# Determining the biaxial strain in the (010) plane needed for a given strain normal to the plane of FeCo2NiB4 (Pm)

Our question concerns FeCo2NiB4 (Pm): for which biaxial strain in the (010) plane is its strain normal to the plane equal to -2.02 %, within a tolerance of 0.20 %? We answer it by calculation, using Quantum ESPRESSO with LDA. The calculations can be carried out only at the following settings: -2, -1, +1 and +2 %.

We begin at -2 % and obtain 1.98 %. Our result is too high, and we use what is known to decide the next step. As a crystal that is stretched in a plane usually gets thinner across it, the appropriate setting is -1 %. With it we obtain 0.98 %. If we draw a straight line through the last two runs, it meets the target at roughly +2.0 %. We therefore take the nearest available setting, +2 %, and obtain -1.99 %. This lies within the tolerance, and we stop the search at this point.